Calculations with PET-OMat-S in UPET determine the strain along [100] under uniaxial stress at which the mean nearest-neighbour distance of SrCaMn2Bi4 (P4mm) comes to 3.1091 Å, within 0.0010 Å. Settings other than -2.4, -1.2, 0, +1.2 and +2.4 % are not available.

A first run at 0 % yields 3.0993 Å. So far the value is too low, and stretching a crystal usually moves its atoms apart. This points to +1.2 %, which gives 3.1044 Å. The last two runs, joined by a straight line, reach the target at about +2.3 %. The run at +2.4 %, the nearest setting, yields 3.1094 Å. The target 3.1091 Å is met within the tolerance, which ends the search after three runs.